Finding the biaxial strain in the (100) plane that gives Sr2NbAlO6 (P4/mmm) a chosen minimum direct gap

For Sr2NbAlO6 (P4/mmm), the question is which biaxial strain in the (100) plane brings the minimum direct gap to 0.89 eV, within 0.01 eV. Runs with LDA in SIESTA 5.4.2 settle it. The geometry of each crystal comes from an earlier relaxation with r2SCAN, which is a different method from the one used here. For this question the available settings are -3, -2, -1 and 0 %, and the answer must be drawn from among them.

A first calculation at 0 % yields 1.03 eV. A value that is too high at the very edge of the range leaves only one side to search. Of the settings on that side, -2 % comes next. It gives 0.89 eV. With this result inside the tolerance, the search is complete. It took two runs.